The task is to find a crystal with a band gap of 0.48 eV, within 0.02 eV. There are 9 crystals of space group C2/m that contain germanium to choose from. We calculate them one by one with LDA in VASP. The crystal structures were relaxed beforehand with PBE. For each candidate we already know the mean atomic mass:

| candidate | mean atomic mass (u) |
|---|---|
| SiGe2Sn | 73.01 |
| Ge5Sn | 80.31 |
| Si5Ge | 35.51 |
| Ge3Sn2Te5 | 109.33 |
| Ge6Te3Se2S | 84.05 |
| In3Ge2 | 97.94 |
| Ge3Sn4 | 98.96 |
| Si2Ge | 42.93 |
| MgGeO3 | 28.99 |

The mean atomic mass helps us here. In earlier results for crystals of space group C2/m that contain germanium, crystals with a higher mean atomic mass mostly had a smaller band gap.

We start with In3Ge2. The result is 0.00 eV. This is too low. So we pick a crystal with a lower mean atomic mass: SiGe2Sn, with 73.01 u. It gives 0.00 eV. The value is below the target. Next comes Si2Ge, whose mean atomic mass is lower at 42.93 u. The result is 0.47 eV. It is within the tolerance, so the search ends with this crystal.